# Finding the biaxial strain in the (0001) plane at which Sc2AlIn2N5 (R3m) reaches a given band gap

At which biaxial strain in the (0001) plane does the band gap of Sc2AlIn2N5 (R3m) come to 1.046 eV, to within 0.002 eV? We answer this question with PBE calculations in CP2K. All structures entered the calculations in the form obtained from an earlier relaxation with PBEsol. The search is restricted to the settings at which runs can be performed, namely -0.8, 0, +0.8 and +1.6 %.

Starting at +0.8 %, we obtain 1.042 eV. Because the value is too low and its dependence on the setting is not yet known, a second run follows at −0.8 %. It gives 0.916 eV.

The value has moved the wrong way, so the next setting, +1.6 %, lies on the other side. It gives 1.046 eV. This value is close enough to 1.046 eV, and the search is complete after three runs.

The table that follows records each of the preceding runs, listed in the order in which they were carried out.

```
strain (%)  band gap (eV)
0.8                 1.042
−0.8                0.916
1.6                 1.046
```